Which of 14 crystals that contain aluminium has a Young's modulus of 118 GPa, within 6 GPa? Candidates were calculated one after another with PET-MAD-S 1.6 in UPET 0.3.1.

Below, the candidates are listed together with their mean nearest-neighbour distance, taken from earlier calculations.

```
candidate          structure  mean nearest-neighbour distance (Å)
Al3Ga4As4N3              R3m                               2.1175
Al3In4As7                 C2                               2.5175
Mg2AlAgS4               Ama2                               2.3314
Zn3Al3Sb2AsSe3            Cm                               2.4832
Mg3Al2S6                Pnnm                               2.3074
ScAl2InN4                 Pm                               1.9428
HgAl2Se4                 I-4                               2.4429
Al2Ga3InP3N3            P31m                               2.0743
Al2Au           antifluorite                               2.6103
Al6Sb3As2P                Pm                               2.4958
BaAlGa                 P-6m2                               2.9374
Sc2AlN3               P4/mmm                               2.1161
ScAlN2                 P-4m2                               1.9669
AlIn2As2N               P3m1                               2.2695
```

Earlier results for crystals that contain aluminium show that those with a larger mean nearest-neighbour distance mostly have a lower Young's modulus, and this trend guided the choice of candidates.

1. For ScAl2InN4, the first candidate, the calculated Young's modulus is 199 GPa.
2. With the value above the target, we turned to Al3Ga4As4N3, whose mean nearest-neighbour distance is larger at 2.1175 Å, giving 119 GPa.

No other candidates were needed, because this crystal meets the target of 118 GPa within the tolerance.